This entry searches 10 crystals that contain cadmium for one with an elastic constant C13 of 24.8 GPa, within 2.0 GPa. Each candidate is calculated in turn with PBEsol in VASP. Here are the candidates together with their formation energy, as found in earlier calculations.

\begin{tabular}{lrr}
\hline
candidate & structure & formation energy (eV/atom) \\
\hline
TiCdCu2S4 & I-42m & -0.72 \\
CdHgO2 & R-3m & -0.73 \\
SrCd2Sb2 & P-3m1 & -0.50 \\
SrCdSnH2 & P3m1 & -0.34 \\
In2CdSe4 & I-4 & -0.53 \\
Zn2CdHgSe2S2 & P3m1 & -0.54 \\
Ga2CdO4 & I-4 & -1.65 \\
K2CdH4 & I4/mmm & -0.13 \\
CdCuAgSiS4 & I-4 & -0.50 \\
CdCO3 & R-3c & -1.42 \\
\hline
\end{tabular}

Among crystals that contain cadmium, a higher formation energy has mostly gone with a lower elastic constant C13 in earlier results. That is a useful guide for picking the next candidate.

The search starts with TiCdCu2S4, which gives 73.8 GPa. That is too high, so the next candidate has a higher formation energy: K2CdH4, with -0.13 eV/atom. It gives 14.2 GPa. Drawing a straight line through the two latest results, the target should lie near a formation energy of -0.23 eV/atom. The closest remaining candidate is SrCdSnH2 (-0.34 eV/atom), which yields 21.6 GPa. That is too low, so the next candidate has a lower formation energy: SrCd2Sb2, with -0.50 eV/atom. It gives 25.5 GPa. So this is the crystal in question, and the search stops after four runs.